# The refractive index across crystals that contain zirconium: locating a target value

Sequential r2SCAN+D3(BJ) calculations in the unnamed code are used to identify, among 9 crystals that contain zirconium, a crystal with a refractive index of 2.46 within 0.02. The band gap of the candidates, known from previous calculations, is listed below.

```
candidate,band gap (eV)
ZrO2 (P4_2/mnm),4.1
BaSrZrPdO6 (F-43m),1.6
Zr2SiGeO8 (I-4m2),5.3
Sr2ZrPdO6 (Fm-3m),1.8
Zr3HfO8 (P-42m),4.7
ZrHf2S6 (P-3m1),1.2
ZrGeO4 (I4_1/amd),5.2
Ba2ZrPdO6 (Fm-3m),1.5
ZrSiO4 (I4_1/amd),5.3
```

Earlier results for crystals that contain zirconium show that a larger band gap mostly accompanies a lower refractive index. This trend guides the choice of candidates. Initial candidate: Zr2SiGeO8, with 2.00. The result is too low. Next is a crystal with a smaller band gap: Sr2ZrPdO6, with 1.8 eV. It gives 2.40. From a linear fit to the last two results, the target corresponds to a band gap near 1.3 eV. ZrHf2S6, at 1.2 eV, is calculated next: 2.78. The last two points, taken as linear, give a band gap of about 1.7 eV for the target. The nearest remaining candidate, BaSrZrPdO6 with 1.6 eV, gives 2.46. The crystal therefore matches the target of 2.46 within tolerance, after four runs.